At what biaxial strain in the (11-20) plane does GaAsO4 (P3_121) have a volume per atom of 14.5 Å³, within 0.1 Å³? Calculations with PBE in VASP answer this. Runs exist for -3, -1.5, 0, +1.5 and +3 % only.

Starting at +1.5 % yields 14.9 Å³.

Given that stretching a crystal usually gives it more volume, and that the present result is too high, the search continues with 0 %. The value there is 14.7 Å³.

Drawing a straight line through the two latest results puts the target near −1.5 %. At −1.5 %, the nearest setting, the result is 14.4 Å³.

Here the result is close enough to 14.5 Å³ to fall within the tolerance, which ends the search.